The task is to find which of 9 crystals that contain silicon has a minimum direct gap of 4.48 eV, give or take 0.10 eV. Each candidate is calculated in turn with rSCAN, using VASP. The crystal structures used here had been relaxed beforehand with a different method, r2SCAN.

To guide the choice, the table below gives the mean atomic mass of each candidate, which is known in advance.

| candidate | structure | mean atomic mass (u) |
|---|---|---|
| HfSiO4 | Cmmm | 45.10 |
| SiGe5N8 | R-3m | 35.95 |
| ZrHf2SiO8 | Pm | 50.36 |
| SiC | wurtzite | 20.05 |
| SiGeN2O | P2_1 | 28.95 |
| SiGeAs2O | P2_1 | 53.31 |
| Si3Sn | Fmm2 | 50.74 |
| SiGe | Pmm2 | 50.36 |
| SiGeP2O | P2_1 | 35.73 |

Among crystals that contain silicon, a higher mean atomic mass has mostly gone together with a smaller minimum direct gap in earlier results, and the search makes use of this.

The calculation for SiGeAs2O, the first candidate, gives 1.41 eV. The result is below the target. Turning to a crystal with a lower mean atomic mass, we pick SiGeN2O (28.95 u) and get 4.42 eV. The target of 4.48 eV has now been reached closely enough, and this crystal ends the search after two runs.